## Search over biaxial strain in the (0001) plane for a target volume per atom of CaCN2 (R-3m)

Runs with r2SCAN in VASP were carried out on CaCN2 (R-3m) to find the biaxial strain in the (0001) plane that gives a volume per atom of 14.435 Å³, within 0.020 Å³. Calculations can be carried out only at the following settings: -1, -0.5, 0, +0.5 and +1 %.

A first run was made at 0 %, giving 14.536 Å³. With the value so far being too high, the search is moved towards -0.5 %, because stretching a crystal usually gives it more volume. This run gives 14.428 Å³. The tolerance is met, so the search is ended here.